The aim is to find the strain along [001] under uniaxial stress at which the band gap of BaSnO3 (Imma) reaches 1.663 eV, within 0.005 eV. Calculations with rSCAN in GPAW answer this. The crystal structures were relaxed beforehand with PBEsol. Runs were possible only at the settings -1.6, -0.8, 0, +0.8 and +1.6 %.

We begin at 0 %. The result is 1.611 eV.

The value falls short of the target. A second run at -1.6 % is needed to find the direction. It yields 1.663 eV. The result is within the tolerance. No further runs are needed.